We look for the biaxial strain in the (001) plane that gives SiSn (Pmma) a strain normal to the plane of −1.3 %, within 0.1 %, using PBE calculations in VASP. The available runs cover -1.5, -0.75, +0.75 and +1.5 % and nothing in between.

The search opens at +0.75 %, where the result is −0.6 %. So far the result is too high, and a crystal that is stretched in a plane usually gets thinner across it. That points the search toward +1.5 %, where the value becomes −1.3 %. The value meets the target of −1.3 % within the tolerance. The search is complete after two runs.